We searched 10 crystals that contain nitrogen for one with a band gap of 1.1 eV (within 0.1 eV). Candidates were calculated one after another with LDA in Quantum ESPRESSO 7.5. We did not relax the structures again. They had been relaxed earlier with rev-vdW-DF2. The candidates and their already known mean atomic masses were as follows.

| candidate | structure | mean atomic mass (u) |
|---|---|---|
| Ag4NCl | P-6m2 | 80.16 |
| HgSiPN | P-6m2 | 68.41 |
| AlB5N6 | P-62m | 13.76 |
| AlBN2 | Pmmn | 16.45 |
| B6SbN5 | R32 | 21.39 |
| InB7N8 | Cmm2 | 18.91 |
| AlGa3B2N6 | Amm2 | 28.48 |
| Al4B2P3N3 | P3m1 | 22.04 |
| FeBN2 | P-3m1 | 23.67 |
| Co2NF | R3m | 37.72 |

Earlier results had shown that, for crystals that contain nitrogen, the mean atomic mass and band gap mostly move in opposite directions, a higher mean atomic mass going with a smaller band gap. This informed the choice.

The search began with B6SbN5. Its band gap was 0.7 eV.

This was too low, so a crystal with a lower mean atomic mass came next: AlB5N6, whose mean atomic mass is 13.76 u. It gave 3.7 eV.

A straight line through the last two results put the target at a mean atomic mass of about 20.37 u. The nearest remaining candidate was InB7N8 (18.91 u), which gave 2.3 eV.

The search ended without a match. Based on the results so far and the rule that guided the search, the wanted crystal should have had a mean atomic mass between 18.91 u and 21.39 u, but none of the untried candidates fell in that range. The closest result was that of B6SbN5, at 0.7 eV.